Question: what biaxial strain in the (0001) plane gives Al2Ga3InN6 (R3) a volume per atom of 12.144 Å³, within 0.050 Å³? The runs below use PBEsol as implemented in VASP. The settings I can compute are limited to -3, -1.5, 0, +1.5 and +3 %.

Starting at 0 %, I get 11.653 Å³. Result so far: too low. It is known that stretching a crystal usually gives it more volume, which points to +1.5 %. That run gives 11.903 Å³.

From a straight line through the last two points, the target lies at roughly +2.9 %. I use +3 % and get 12.149 Å³. It matches the target of 12.144 Å³ within the tolerance. Search complete.

I summarise all of these runs in the following table, in the order made.

```
strain (%),volume per atom (Å³)
0,11.653
1.5,11.903
3,12.149
```